The search covers 11 crystals of space group Fmmm, with the aim of finding a Fermi velocity of 3.7 ×10⁵ m/s (tolerance 0.2 ×10⁵ m/s). Candidates were calculated one after another with PBEsol in FLEUR. Atomic positions and cell parameters were taken from earlier relaxations with PBE. Known values of the mean atomic mass for the candidates are as follows.

| candidate | mean atomic mass (u) |
|---|---|
| TaMo2 | 124.3 |
| TaW2 | 182.9 |
| Fe2Co | 56.9 |
| WMo2 | 125.2 |
| GeSn | 95.7 |
| TiMo2 | 79.9 |
| Ta2Mo | 152.6 |
| Fe2Pd | 72.7 |
| NbMo2 | 94.9 |
| W2Mo | 154.5 |
| ZrNb2 | 92.3 |

Among crystals of space group Fmmm, a higher mean atomic mass has mostly gone with a higher Fermi velocity in earlier results, and the selection was made accordingly.

The search starts with WMo2, which gives 7.1 ×10⁵ m/s.

The value lies above the target. Fe2Co, whose mean atomic mass is lower at 56.9 u, was calculated next and gives 3.8 ×10⁵ m/s.

This crystal is the one sought, and the search ends after two runs.